# Choice of strain along [1-100] under uniaxial stress for a target mean nearest-neighbour distance in ZrN (NiAs type)

Problem: at which strain along [1-100] under uniaxial stress does the mean nearest-neighbour distance of ZrN (NiAs type) reach 2.2833 Å, within 0.0020 Å? Calculations with PBE in VASP 6.6.1 answer this. The set of settings for which results can be obtained is limited to -3, -2, -1 and 0 %.

The search begins at 0 %, where the value is 2.2994 Å. The value so far is too high. Since stretching a crystal usually moves its atoms apart, the next run uses -1 %. It gives 2.2844 Å. The result lies within the tolerance, and the search stops here, after two runs.